**Finding the biaxial strain in the (0001) plane that gives Ga2TeSe (P3m1) a target minimum direct gap**

For Ga2TeSe (P3m1) we ask which biaxial strain in the (0001) plane gives a minimum direct gap of 0.71 eV within 0.02 eV. The answer comes from a series of r2SCAN+D3(BJ) calculations carried out in VASP. Keep in mind that the structures were not relaxed with the same method: the relaxation was done with PBE+D3(BJ). We can only run the calculation at the following settings: -0.8, 0, +0.8 and +1.6 %.

The first run, at -0.8 %, gives 0.88 eV. With the first run at one end of the range giving too high a value, the search can only continue toward the other end. The next step is +0.8 %, which yields 0.56 eV. A straight line through the last two runs reaches the target at about +0.05 %. The nearest setting available is 0 %, and it gives 0.72 eV. This matches the target of 0.71 eV within the tolerance, so the search stops after three runs.